### Candidates from crystals that contain indium with a required minimum direct gap

The question here is which of 14 crystals that contain indium has a minimum direct gap of 1.4 eV, within 0.1 eV. The minimum direct gap is calculated one candidate at a time with LDA in Quantum ESPRESSO. These calculations start from structures that had previously been relaxed with PBE. The following table lists the candidates together with their known mean atomic mass.

| candidate | structure | mean atomic mass (u) |
|---|---|---|
| ScAl2InO6 | P2_1/c | 31.0 |
| Sc4InN5 | I4/m | 36.5 |
| Sc5InN6 | R32 | 35.3 |
| AlGaInN3 | P3m1 | 42.3 |
| Y2Sc2InN5 | R3m | 45.3 |
| ScAl2InN4 | P3m1 | 33.7 |
| YInTe3 | Cc | 117.3 |
| AlIn2AsP2 | P3m1 | 65.6 |
| GaInN2 | I-42d | 53.1 |
| Sc3InN4 | C2/m | 38.2 |
| ScIn3O6 | R3 | 48.5 |
| GaInN2 | P3m1 | 53.1 |
| InP | zinc blende | 72.9 |
| ScIn3O6 | P-3m1 | 48.5 |

Among crystals that contain indium, a higher mean atomic mass has mostly gone together with a smaller minimum direct gap in earlier results. The search uses this as a guide.

1. Starting with ScAl2InN4, we obtain a minimum direct gap of 1.6 eV.
2. This is too high, so a crystal with a higher mean atomic mass is next: Sc3InN4, whose mean atomic mass is 38.2 u. It gives 1.4 eV.

Since this is within the tolerance of the target, no further crystals need to be examined.